## Screening of crystals that contain antimony for a target band gap

This section searches 12 crystals that contain antimony for a band gap of 2.6 eV within 0.2 eV, calculating one candidate at a time with HSE06 in VASP 6.6.1. The structures used here are those obtained earlier by relaxation with PBE. The following table lists the candidates together with the mean atomic mass of each, already known.

```
candidate,structure,mean atomic mass (u)
B6Sb3As2P,P31m,50.9
ScPb2SbO6,Fm-3m,67.7
SrSb2O6,P-31m,47.5
Sr2AlSbO6,Fm-3m,42.0
Sb3As5,R3m,92.5
GdNiSb,half-Heusler,112.6
Ge2BiSbTe5,Cm,123.8
SbF3,ReO3 type,44.7
Ga3Sb2P,I-4m2,80.6
BiSb3Te4Se2,Pm,124.3
ScGeSbTe4,I-4m2,107.1
GaAlSb2,Pmn2_1,85.1
```

Earlier results for crystals that contain antimony show that those with a higher mean atomic mass mostly have a smaller band gap. This guides the choice of the next candidate.

The first candidate is Ga3Sb2P, whose band gap comes out as 0.7 eV. Since the value is too low, the search moves to a lower mean atomic mass and takes Sr2AlSbO6 (42.0 u), which yields 3.5 eV. A straight line through the two latest results reaches the target at a mean atomic mass near 54.4 u. With 50.9 u, B6Sb3As2P is the nearest remaining candidate and gives 1.1 eV. By a linear estimate, the target corresponds to a mean atomic mass of about 45.3 u. The candidate nearest to this, SbF3 at 44.7 u, yields 2.5 eV. The crystal thus meets the target of 2.6 eV, and no further candidate is examined.